# How the share of Pb replaced by Sn can bring PbO (P4/nmm) to a wanted band gap

At which share of Pb replaced by Sn does the band gap of PbO (P4/nmm) come to 0.883 eV, within 0.060 eV? This question is answered here with PBE+D3(BJ) calculations in the unnamed plane-wave code. Only the settings 0, 25, 50, 75 and 100 % were available for the runs.

The first run, at 50 %, gives 0.616 eV. Since the value is too low and a single run cannot tell which direction to move in, a second run at 25 % was needed, and it gives 0.852 eV. Since this result lies within the tolerance, the search was complete after two runs.